We search 12 films with (11-20) faces for one with a surface energy of 2.3 J/m², within 0.1 J/m², and calculate each candidate in turn with PET-MAD-S 1.6 in UPET.

We start from the mean nearest-neighbour distance of each candidate, which earlier calculations provide. These values appear in the table below.

```
candidate,crystal structure,film,mean nearest-neighbour distance (Å)
Ga2InSb3(11-20),P3m1,8.8 Å,2.673
Ti4InSbC2(11-20),P-6m2,6.4 Å,2.248
Zn3Hg2SeS4(11-20),R3m,4.0 Å,2.319
ScAlN2(11-20),P-6m2,5.2 Å,1.964
ZrTiCS(11-20),R3m,10.0 Å,2.246
In5As4N(11-20),R3m,4.2 Å,2.438
BeSnAs2(11-20),R3m,3.9 Å,2.299
LaAlSi2(11-20),P-3m1,6.2 Å,2.610
Al4InAs3P2(11-20),R3m,8.0 Å,2.401
Ti4C3N(11-20),R-3m,6.1 Å,1.997
InAlN2(11-20),R3m,5.0 Å,1.888
GeSnTeSe(11-20),R3m,8.5 Å,2.715
```

Among films with (11-20) faces, a larger mean nearest-neighbour distance mostly goes with a lower surface energy, according to earlier results. This guides which candidate we try.

First comes Al4InAs3P2(11-20), with a result of 0.8 J/m². Too low, so we pick Ti4C3N(11-20), with a smaller mean nearest-neighbour distance of 1.997 Å, and get 3.6 J/m². A straight line through the last two results puts the target at a mean nearest-neighbour distance of about 2.185 Å. Of the crystals left, ZrTiCS(11-20) comes nearest, with 2.246 Å. It gives 2.2 J/m². That makes this crystal the one we want, and we stop here.